One by one, 14 crystals of space group P2/m are calculated with PBE in Quantum ESPRESSO, with the goal of finding a formation energy of −1.2479 eV/atom within 0.1000 eV/atom.

The mean nearest-neighbour distance of every candidate is already known from earlier calculations and is collected below.

| candidate | mean nearest-neighbour distance (Å) |
|---|---|
| LaSc2AlN4 | 2.203 |
| AlAgPt2Mo12 | 2.547 |
| YSc2InN4 | 2.296 |
| ScInCu2O4 | 1.926 |
| Sc2InBN4 | 1.765 |
| TaNb2VO8 | 1.974 |
| SrCaAl4Si4 | 2.632 |
| HfTi3O8 | 1.990 |
| Ta5W3 | 2.772 |
| AlW3 | 2.698 |
| Mn2CoNi | 2.436 |
| LiV2O4 | 1.994 |
| ZrTiN2 | 2.190 |
| Zr2HfN3 | 2.273 |

Among crystals of space group P2/m, a larger mean nearest-neighbour distance has mostly gone together with a higher formation energy in earlier results, and the search makes use of this.

We begin with ZrTiN2, for which the calculation gives −1.7025 eV/atom. That falls short of the target, which points to a larger mean nearest-neighbour distance. The next candidate is YSc2InN4 (2.296 Å), and it yields −1.2698 eV/atom. Since this result falls within the tolerance, this is the crystal that was sought, found after two runs.